### TiPt3Si4 (Pm): density against biaxial strain in the (001) plane

Which biaxial strain in the (001) plane brings the density of TiPt3Si4 (Pm) to 10.32 g/cm³? We accept results within 0.01 g/cm³. Each run is done with UPET 0.3.1 at the PET-MAD-S 1.6 level. Only the settings -2.25, -1.5, -0.75 and 0 % are available for runs.

We start at 0 %. The result is 10.17 g/cm³. The search stands at a value that is too low. It is known that stretching a crystal usually lowers its density. Following that, the next setting is -0.75 %. It gives 10.24 g/cm³. A straight line through the last two runs reaches the target at about -1.61 %. The nearest available setting is -1.5 %, which gives 10.32 g/cm³. The result falls within the tolerance. The search is done, with three runs in total.